On the strain along [100] under uniaxial stress at which MgSiO3 (Cmcm) attains a set density

Target: a density of 3.925 g/cm³ for MgSiO3 (Cmcm), within 0.005 g/cm³, reached by adjusting the strain along [100] under uniaxial stress. Each run is a CHGNet 0.3.0 calculation in the chgnet package. The available settings are limited to -1.2, 0, +1.2 and +2.4 %.

At 0 %, the first result is 4.000 g/cm³. So far the result is too high. It is known that stretching a crystal usually lowers its density. The next setting was therefore +1.2 %, which gave 3.962 g/cm³.

The last two runs, joined by a straight line, point to about +2.4 %. At +2.4 %, the nearest available, 3.925 g/cm³ is obtained. This result lies within the tolerance, so no further runs are needed. Total: three runs.